### Strain normal to the plane of HfSiO4 (I4_1/amd) as a function of biaxial strain in the (001) plane

For HfSiO4 (I4_1/amd), the biaxial strain in the (001) plane is varied until the strain normal to the plane reaches −0.3 %, within 0.1 %. Each value comes from PBEsol in Quantum ESPRESSO 7.5. Settings available for runs: -1, -0.5, +0.5 and +1 %. Intermediate values are not covered.

The search begins at −1 %, with a result of 0.7 %. The current result is too high, and a crystal that is stretched in a plane usually gets thinner across it. The search therefore moves to −0.5 % and obtains 0.3 %. A straight line through the two latest runs hits the target near +0.25 %, so the next run is at +0.5 %. It gives −0.3 %. With −0.3 % at +0.5 %, the target of −0.3 % is reached after three runs.

All runs from this page are collected below in the order they were carried out.

| strain (%) | normal strain (%) |
|---|---|
| −1 | 0.7 |
| −0.5 | 0.3 |
| 0.5 | −0.3 |